### Finding a crystal with a wanted effective electron mass among crystals that contain oxygen

Which of the 13 crystals that contain oxygen reaches an effective electron mass of 0.675 mₑ, within 0.040 mₑ? We answer this by calculating candidates one at a time with PBEsol in SIESTA.

We start from the band gap of each candidate, which earlier calculations provide:

| candidate | structure | band gap (eV) |
|---|---|---|
| SrZrAl2O6 | P4/mmm | 1.69 |
| LaYAl2O6 | Imm2 | 4.08 |
| LiZr2BiO6 | R3 | 2.89 |
| Ba3Sc2O6 | I4/mmm | 2.00 |
| LaSb3O9 | C222_1 | 1.67 |
| TiSnPb2O6 | Fm-3m | 2.46 |
| SiGeO4 | P6_3 | 4.21 |
| CaLi2Nb2O7 | Cmcm | 1.91 |
| Li2TaSbO6 | R3 | 2.70 |
| PbZrO3 | I4/mcm | 2.02 |
| LiLaO2 | R-3m | 3.07 |
| YNbO4 | Cmmm | 2.19 |
| BaMo2PbO8 | I-4 | 3.08 |

We let earlier results guide the search. For crystals that contain oxygen, those with a larger band gap have mostly shown a larger effective electron mass.

For the first candidate, CaLi2Nb2O7, the result is 0.496 mₑ. This falls short of the target. A candidate with a larger band gap is needed, and TiSnPb2O6, with a band gap of 2.46 eV, gives 0.289 mₑ. For TiSnPb2O6 the value went the wrong way, which shows that the band gap alone does not decide the outcome. Since the value is too low, we picked BaMo2PbO8, which has a larger band gap of 3.08 eV. The result is 1.266 mₑ. A straight line through the last two results puts the target at a band gap of about 2.70 eV. Of the remaining candidates, Li2TaSbO6 (2.70 eV) comes nearest, and it gives 0.685 mₑ. That matches the target of 0.675 mₑ within the tolerance, and the search ends after four runs.